Task: find the biaxial strain in the (001) plane that gave W (bcc) a mean nearest-neighbour distance of 2.7357 Å, to within 0.0020 Å. The calculations were done with PBE in CP2K 2026.2. Only -4.5, -3, -1.5 and 0 % were open to calculation, so the answer had to be chosen from among these values.

The first run, at 0 %, gave 2.7509 Å. At this stage the value was too high. It is known that stretching a crystal usually moves its atoms apart. The search therefore continued with −1.5 %, and the result was 2.7346 Å. The value was within the tolerance of the target, which ended the search. Interpolating between the runs, exactly 2.7357 Å would have been reached at about −1.40 %.